# Finding a crystal with a wanted substitution energy among arsenic-doped crystals

Among 14 arsenic-doped crystals, which has a substitution energy of 2.563 eV? We accept a deviation of 0.200 eV. The substitution energy comes from r2SCAN+rVV10 calculations in the unnamed plane-wave code, one candidate at a time.

Earlier calculations give the change in volume per atom of each candidate:

| candidate | crystal structure | defect | change in volume (%) |
|---|---|---|---|
| InSb | zinc blende | As-doped, cell of 32 atoms | -1.245 |
| AlCo2Si2 | P-3m1 | As-doped, cell of 45 atoms | 0.553 |
| W2SeS3 | P-3m1 | As-doped, cell of 36 atoms | -0.601 |
| ZnAl2O4 | spinel | As-doped, cell of 28 atoms | 3.565 |
| Ga2TeS2 | I4_1md | As-doped, cell of 30 atoms | -0.739 |
| Hf2PtS6 | P-3m1 | As-doped, cell of 36 atoms | -1.101 |
| Pt2Sn3S10 | C2/m | As-doped, cell of 45 atoms | -0.642 |
| ThSeO | P4/nmm | As-doped, cell of 24 atoms | 0.335 |
| PbTiO3 | P4mm | As-doped, cell of 30 atoms | 9.377 |
| Si5Sn | P3m1 | As-doped, cell of 24 atoms | 0.392 |
| In4CuAg3Te8 | P-4 | As-doped, cell of 32 atoms | -1.636 |
| PdSe2 | Pa-3 | As-doped, cell of 24 atoms | -0.466 |
| V2O5 | Pmmn | As-doped, cell of 28 atoms | 4.202 |
| ZnCd3SeS3 | Pmm2 | As-doped, cell of 32 atoms | 0.683 |

A guide for arsenic-doped crystals: when the change in volume per atom is larger, the substitution energy is mostly higher. Earlier results show this.

First comes As-doped Pt2Sn3S10, with a result of 2.246 eV. The result falls short of the target, so a larger change in volume per atom is needed. As-doped PdSe2 has -0.466 % and gives -0.288 eV. The result for As-doped PdSe2 went the wrong way. The change in volume per atom does not fully control the result. The search continues. Since the value is too low, the next candidate has a larger change in volume per atom. That is As-doped ZnAl2O4, with 3.565 %. Its result is 5.388 eV. A straight line through the last two results puts the target at a change in volume per atom of about 1.559 %. The closest remaining candidate is As-doped ZnCd3SeS3, at 0.683 %. It gives 2.669 eV. This crystal fits. No further candidate is needed.